At what pressure does PbSe (rock salt) reach a band gap of 0.64 eV, to within 0.02 eV? I run GLLB-SC calculations in GPAW to answer that. The geometries are those relaxed with r2SCAN, a separate step with another method. The available runs cover 0, 1, 2 and 4 GPa, with nothing in between.

My first run is at 1 GPa. It gives 0.91 eV. The value lies above the target. To find the direction, I add a run at 0 GPa, which gives 1.01 eV. Drawing a straight line through the last two results, I expect the target near 3.7 GPa. I run the nearest available setting, 4 GPa, and get 0.63 eV. That is within the tolerance, and the search stops here.